One at a time, candidates from 13 crystals of three elements are calculated with SevenNet-l3i5 in SevenNet until one shows a density of 5.324 g/cm³, within 0.100 g/cm³.

The candidates and their known mean atomic masses are as follows.

\begin{tabular}{lr}
\hline
candidate & mean atomic mass (u) \\
\hline
NbSF2 (P4/mmm) & 40.74 \\
TiSnO3 (cubic perovskite) & 42.91 \\
LiBTe2 (P3m1) & 68.24 \\
Hf2ZnO5 (Cmcm) & 62.79 \\
GaAlSb2 (P4/mmm) & 85.06 \\
ZnCO3 (R-3c) & 25.08 \\
GdInO3 (C2/m) & 64.01 \\
Y3InN4 (C2/m) & 54.70 \\
HfSi3O8 (Immm) & 32.56 \\
CaCo2Ge2 (I4/mmm) & 60.64 \\
TaVC2 (R-3m) & 63.98 \\
WMoO6 (P2\_1/m) & 46.97 \\
CeSnO4 (I4\_1/amd) & 53.80 \\
\hline
\end{tabular}

Among crystals of three elements, a higher mean atomic mass has mostly gone together with a higher density in earlier results, and the choice of candidates follows this trend.

The first candidate is CaCo2Ge2, whose density comes out as 6.164 g/cm³. Too high a result calls for a lower mean atomic mass. The choice falls on CeSnO4, whose mean atomic mass is 53.80 u, and it gives 5.774 g/cm³. A linear estimate from the last two results places the target near a mean atomic mass of 45.91 u. The closest remaining candidate is WMoO6, at 46.97 u, which yields 5.358 g/cm³. This crystal meets the target, and the search ends after three runs.